# Finding the biaxial strain in the (0001) plane that gives MoS2 (P6_3/mmc) its target volume per atom

We want the biaxial strain in the (0001) plane at which the volume per atom of MoS2 (P6_3/mmc) comes to 16.25 Å³, give or take 0.08 Å³, and we are finding it with PBE+D3(BJ) in VASP. Runs are only possible at -4.5, -3, -1.5 and 0 %.

We started at 0 % and got 17.27 Å³. So far the result is too high. Since stretching a crystal usually gives it more volume, we moved to −1.5 % next, and that gave 16.84 Å³. A linear estimate from the last two runs points to about −3.6 %. The nearest available setting is −3 %, and it gives 16.42 Å³. We are heading the right way and need to go further, so the next run is at −4.5 %. It comes out at 16.00 Å³. We have run out of settings to try. −4.5 % and −3 % sit next to each other and their results straddle 16.25 Å³, but neither is close enough. The better of the two is −3 %, giving 16.42 Å³. A linear estimate places the target near −3.6 %.